# Locating a prescribed maximum zone-centre phonon frequency without LO shift within crystals of space group P4/mmm

This search runs through 11 crystals of space group P4/mmm one at a time, calculating the maximum zone-centre phonon frequency without LO shift with PBEsol in CP2K, until one gives 85.58 cm⁻¹ within 6.00 cm⁻¹.

From earlier calculations, the mean nearest-neighbour distance is known for each candidate. The values are:

| candidate | mean nearest-neighbour distance (Å) |
|---|---|
| MnAl | 2.60 |
| ScAlAs2 | 2.68 |
| Cr3Re | 2.51 |
| ScAlSb2 | 2.88 |
| CaTaNO2 | 2.14 |
| Sc2ZnPb | 2.96 |
| TiAl6W | 2.69 |
| ZrHfSi2 | 2.67 |
| ScAlP2 | 2.58 |
| Ca6SbPCl6 | 2.84 |
| PbSb | 3.16 |

The search is guided by earlier results for crystals of space group P4/mmm, in which a larger mean nearest-neighbour distance mostly came with a lower maximum zone-centre phonon frequency without LO shift.

For TiAl6W, the first candidate, the maximum zone-centre phonon frequency without LO shift is 370.01 cm⁻¹.

Since the value is above the target, the search moves to a larger mean nearest-neighbour distance. PbSb, at 3.16 Å, yields 89.72 cm⁻¹.

With 89.72 cm⁻¹, PbSb meets the target. The search ends after two runs.